# The band gap of crystals that contain aluminium: picking a crystal that meets a target

We are looking for a band gap of 4.666 eV, within 0.200 eV, among 10 crystals that contain aluminium. The band gap is calculated for one crystal at a time, with revTPSS in VASP 6.6.1. The atomic positions and cell shapes were taken from a relaxation with PBEsol.

Each candidate's mean atomic mass is known in advance and listed here.

| candidate | structure | mean atomic mass (u) |
|---|---|---|
| ScAl2GaO6 | R3 | 26.46 |
| AlGaO3 | R32 | 28.94 |
| AlGaCu2O4 | P-3m1 | 35.97 |
| ScAlIn2N4 | Pm | 44.70 |
| YAlGa2N4 | Pm | 38.92 |
| YSc2AlO6 | R3 | 30.18 |
| YScAl2O6 | R3 | 28.38 |
| Al2Cu3 | R-3m | 48.92 |
| AlCoAg2 | P3m1 | 75.41 |
| YAlSe3 | Imma | 70.56 |

This trend holds for crystals that contain aluminium in earlier results: a higher mean atomic mass mostly comes with a smaller band gap. It helps us decide which candidate to try.

Starting with Al2Cu3, we get 0.000 eV.

This is too low, so a crystal with a lower mean atomic mass is chosen next: ScAl2GaO6, with a mean atomic mass of 26.46 u. It gives 4.803 eV.

So this crystal is the one we were looking for.